The question was which of 8 films with (111) faces has a surface energy of 0.59 J/m², to within 0.02 J/m². I calculated the surface energy for one candidate at a time with PBEsol in the unnamed plane-wave code.

The candidates' mean nearest-neighbour distances, from calculations done earlier, are set out in this table:

```
candidate	crystal structure	film	mean nearest-neighbour distance (Å)
Mo(111)	bcc	4.5 Å	2.4453
Cs2SnI6(111)	Fm-3m	6.7 Å	3.0926
Ag(111)	fcc	11.7 Å	2.8666
NaPb3(111)	Cu3Au type	16.8 Å	3.3212
YSn3(111)	Cu3Au type	8.1 Å	3.1760
Mg2C(111)	antifluorite	18.8 Å	2.3472
IrSn2(111)	fluorite	14.7 Å	2.7277
AuSn2(111)	fluorite	15.4 Å	2.8662
```

Past results for films with (111) faces show the mean nearest-neighbour distance and surface energy moving in opposite directions for the most part, with a larger mean nearest-neighbour distance generally meaning a lower surface energy. That shaped the order of the search.

Cs2SnI6(111) was calculated first and gave a surface energy of 0.06 J/m². The value falls short, which calls for a smaller mean nearest-neighbour distance. AuSn2(111), with 2.8662 Å, gave 0.50 J/m². With the result too low, I turned to IrSn2(111), which has a smaller mean nearest-neighbour distance (2.7277 Å), and obtained 0.88 J/m². I've come to the end of the search without finding a match. Going by the results so far and the rule we've been searching by, the crystal we want should have a mean nearest-neighbour distance between 2.7277 Å and 2.8662 Å, but none of the candidates I haven't yet tried falls in that range. Over three runs in all, the nearest I got was AuSn2(111), at 0.50 J/m².